In this example we had 9 crystals of space group P4/mmm that contain tungsten and wanted to find one with a volume per atom of 14.749 Å³, within 0.200 Å³. We calculated the volume per atom with PET-OMat-S in UPET 0.3.1, one candidate at a time.

The table below lists the mean atomic mass of each candidate, which was already known before the search.

```json
[
  {"candidate": "NbW", "mean atomic mass (u)": 138.4},
  {"candidate": "TiRu2W", "mean atomic mass (u)": 108.5},
  {"candidate": "ZrWN2", "mean atomic mass (u)": 75.8},
  {"candidate": "TaRu6W", "mean atomic mass (u)": 121.4},
  {"candidate": "Ti2CuW", "mean atomic mass (u)": 85.8},
  {"candidate": "NbCo6W", "mean atomic mass (u)": 78.8},
  {"candidate": "TiWN2", "mean atomic mass (u)": 64.9},
  {"candidate": "PtW2Ge5", "mean atomic mass (u)": 115.7},
  {"candidate": "HfWN2", "mean atomic mass (u)": 97.6}
]
```

Among crystals of space group P4/mmm that contain tungsten, a higher mean atomic mass had mostly gone together with a larger volume per atom in earlier results. This pattern helped us decide which candidate to try. The first candidate was ZrWN2, and its volume per atom came out as 11.153 Å³. We were below the target. Following the rule of thumb, we tried TiRu2W, whose mean atomic mass of 108.5 u is higher. The result was 14.784 Å³. This was the crystal we had been looking for, so the search stopped here.